The question addressed here is which of 8 crystals of space group Pnma has an effective hole mass of 2.283 mₑ, within 0.070 mₑ. The effective hole mass is calculated with PBE in SIESTA for one candidate at a time.

Previous calculations supply the minimum direct gap of all candidates considered here, which are listed in the following table.

| candidate | minimum direct gap (eV) |
|---|---|
| BaF2 | 7.010 |
| SrF2 | 7.057 |
| PbF2 | 4.508 |
| Sc2PbS4 | 1.720 |
| PbAs2S4 | 0.887 |
| FeHO2 | 0.566 |
| Sc2PbSe4 | 1.361 |
| Sc2PbTe4 | 0.739 |

For crystals of space group Pnma, earlier results indicate that a larger minimum direct gap mostly comes with a larger effective hole mass. This relation is used to direct the search.

For the first candidate, Sc2PbSe4, the result is 0.497 mₑ.

This falls short of the target, and the search therefore turns to a crystal with a larger minimum direct gap, namely SrF2 (7.057 eV). Its result is 2.268 mₑ.

It follows that this is the crystal being looked for, found after two runs.